The search covers 9 crystals of space group I4_1/a and seeks a linear thermal expansion coefficient at 300 K of 6.9 ×10⁻⁶/K, within 0.3 ×10⁻⁶/K. Each step is one PBEsol calculation in VASP 6.6.1. Earlier calculations give the shear modulus of each candidate:

| candidate | shear modulus (GPa) |
|---|---|
| SrWO4 | 32 |
| InAsO4 | 51 |
| ZrSiO4 | 110 |
| SrWS4 | 11 |
| CaMoO4 | 37 |
| NaReO4 | 13 |
| BiAsO4 | 47 |
| WPbO4 | 25 |
| GeSnO4 | 56 |

In earlier results for crystals of space group I4_1/a, shear moduli and linear thermal expansion coefficients at 300 K mostly move in opposite directions. A higher shear modulus thus suggests a smaller linear thermal expansion coefficient at 300 K.

The first candidate is InAsO4. Its linear thermal expansion coefficient at 300 K comes out as 8.3 ×10⁻⁶/K. The value exceeds the target, so the choice moves to a higher shear modulus. GeSnO4 (56 GPa) gives 6.7 ×10⁻⁶/K. That is the crystal we were looking for, found after two runs.